# Determination of the strain along [111] under uniaxial stress at which Si (diamond) attains a target band gap

It was to be determined at which strain along [111] under uniaxial stress the band gap of Si (diamond) comes to 0.517 eV within 0.005 eV. Calculations were performed with Quantum ESPRESSO 7.5 at the PBE level. Calculations can be performed only at the following settings: 0, +1, +2 and +3 %.

Initially, +2 % was used, and 0.555 eV was obtained. With the value above the target and only one run available, a second point was required. At +3 %, 0.514 eV was obtained. The tolerance is met, and the search is concluded with two runs in total.